Using VASP 6.6.1 with PBEsol, we determine the biaxial strain in its plane at which the film height of PbCl2 (single layer) comes to 2.81 Å, allowing a tolerance of 0.01 Å. Runs are limited to 0, +1.5, +3 and +4.5 %, and no intermediate settings are available.

The initial calculation at 0 % yields 2.99 Å. At the extreme setting used first, the value was too high. Settings on one side are therefore the only ones left, and +1.5 % was tried next. It gave 2.90 Å. From the last two runs, a linear estimate puts the target at roughly +3.0 %. The run at +3 %, the nearest available setting, gives 2.81 Å. The result is within the tolerance of the target value, so no further runs are needed.